### Which biaxial strain in the (001) plane gives Fe3C (Pnma) the density I want

At which biaxial strain in the (001) plane does the density of Fe3C (Pnma) reach 7.972 g/cm³, within 0.010 g/cm³? I answered this with PET-OMat-S calculations in UPET. The only settings available for runs are -2.4, -1.6, -0.8 and 0 %.

I started at 0 %, which gives 7.902 g/cm³.

The result so far is too low. Since stretching a crystal usually lowers its density, I moved to -1.6 %, which gives 8.073 g/cm³.

From a linear estimate over the last two runs, the target should be near -0.65 %. The nearest setting I can use is -0.8 %: 7.978 g/cm³.

That is within the tolerance, so the search ends here.